The question was at which biaxial strain in the (001) plane the mean nearest-neighbour distance of In2Fe2SeC (P4mm) reaches 2.3325 Å, to within 0.0007 Å. I've tried to answer it with PBEsol calculations in VASP 6.6.1. I should mention that I'm limited to -1.6, -0.8, 0, +0.8 and +1.6 %, and runs at any other setting aren't possible.

To begin with I did a run at 0 % and got 2.3287 Å. So far the value had come out too low. As stretching a crystal usually moves its atoms apart, the sensible next step was +0.8 %, and that run gave 2.3327 Å.

That falls within the tolerance, so no further runs were needed. Interpolating between the runs, exactly 2.3325 Å would be reached at about +0.760 %.